In this example, the thickness of a film with (11-20) faces is sought at which the band gap of LiCuBrCl (P3m1) reaches 2.818 eV, within 0.010 eV. The question is answered by calculations with r2SCAN in the unnamed code. It should be kept in mind that runs are possible at 3.9, 5.8, 7.8 and 9.7 Å and at no other settings.

The search is started at 3.9 Å, where 2.850 eV is obtained.
A value that is too high was found at the first setting, which lies at the edge of the available range. All remaining candidates are on one side of it. 7.8 Å is therefore chosen, and the result is 2.779 eV.
The results at 3.9 Å and 7.8 Å lie on either side of the target. The next run is therefore made at 5.8 Å, which lies between them, and 2.813 eV is obtained.
This is within the tolerance, so the search is complete.